For TiSnSe4 (single layer), the biaxial strain in its plane giving a mean nearest-neighbour distance of 2.6291 Å within 0.0010 Å is sought through SevenNet-l3i5 calculations in SevenNet. Runs are available at 0, +0.8, +1.6 and +3.2 % and at no intermediate values.

At 0 %, the initial calculation yields 2.6192 Å.

Physical reasoning sets the next step: stretching a crystal usually moves its atoms apart. As the value is too low, the search continues at +0.8 % and obtains 2.6243 Å.

The linear estimate from the last two runs is about +1.55 %. At +1.6 %, nearest to it, the result is 2.6295 Å.

This meets the target: at +1.6 %, the value is 2.6295 Å, after three runs.